# Choosing the strain along [11-20] under uniaxial stress that gives NbRuB (P-62m) a wanted transverse strain

Here the task is to find which strain along [11-20] under uniaxial stress gives NbRuB (P-62m) a transverse strain of -1.15 %, within 0.10 %, and PET-OMat-S calculations in UPET 0.3.1 do the work. Now, runs can be done at -3, -1.5, +1.5 and +3 %, but not at any other setting.

The first run is at -1.5 %, and it comes out at 0.53 %. The value so far is too high, and since a crystal that is stretched in one direction usually shrinks across it, the next setting to try is +3 %, which gives -1.15 %. This lands close enough to -1.15 %, so we are done after two runs.